A screen of crystals of two elements by band gap

Which of 10 crystals of two elements has a band gap of 8.340 eV, within 0.200 eV? The band gap is calculated for one candidate at a time. The calculations use r2SCAN+D3(BJ) in VASP. The geometries were not relaxed in this step. They had been relaxed with PBE before. The mean atomic mass is already available for all candidates. The table gives it.

```
candidate           mean atomic mass (u)
AgAs3 (Cu3Au type)                  83.2
SnO2 (rutile)                       50.2
CeSn3 (Cu3Au type)                 124.1
InN (wurtzite)                      64.4
CO2 (I-4m2)                         14.7
Na2Au (I4/mcm)                      81.0
Na9Sn4 (Cmcm)                       52.4
In2O3 (Pbcn)                        55.5
La2O3 (P-3m1)                       65.2
TeO2 (P2_12_12_1)                   53.2
```

Earlier results cover crystals of two elements. In them, the band gap is mostly smaller where the mean atomic mass is higher. This helps decide which candidate to try. Na9Sn4 is calculated first. The result is 0.000 eV. The value falls short. So the search moves to a lower mean atomic mass. Next is CO2, with 14.7 u. It yields 8.333 eV. The search ends here. This crystal is the one sought.